### The elastic constant C11 across crystals that contain vanadium and the search for a target value

We have 12 crystals that contain vanadium. We want one with an elastic constant C11 of 402 GPa, give or take 10 GPa. Each candidate is calculated in turn with PBEsol in the unnamed code.

The formation energy of every candidate is known from earlier calculations. Here they are.

| candidate | formation energy (eV/atom) |
|---|---|
| SrVAs2 (I4/mmm) | -0.716 |
| V4W3 (I4/mmm) | -0.062 |
| ZrVC (R3m) | -0.478 |
| HfV2C3 (P-3m1) | -0.611 |
| ScVN2 (R-3m) | -1.639 |
| V3Ni2 (I4/mmm) | -0.174 |
| HfVMn2 (Heusler) | -0.148 |
| Ta2NbVC2 (P3m1) | -0.564 |
| TiVSi2 (P4/mmm) | -0.244 |
| Hf2VCN2 (P3m1) | -1.370 |
| TiVIrMo (F-43m) | -0.536 |
| HfTaVN3 (P-6) | -1.267 |

We know something from earlier results. In crystals that contain vanadium, the elastic constant C11 is mostly lower when the formation energy is higher. The search uses this.

First candidate: Hf2VCN2, with an elastic constant C11 of 492 GPa.

Above the target, so we move to a higher formation energy. SrVAs2 (-0.716 eV/atom) yields 115 GPa.

Drawing a straight line through the last two results gives about -1.214 eV/atom for the formation energy. Of those left, HfTaVN3 (-1.267 eV/atom) is nearest: 483 GPa.

The search ends here without a match. From the results so far and the rule that guided the search, the wanted crystal should have a formation energy between -1.267 eV/atom and -0.716 eV/atom. None of the untried candidates has a formation energy in that range. The closest result was that of HfTaVN3, at 483 GPa.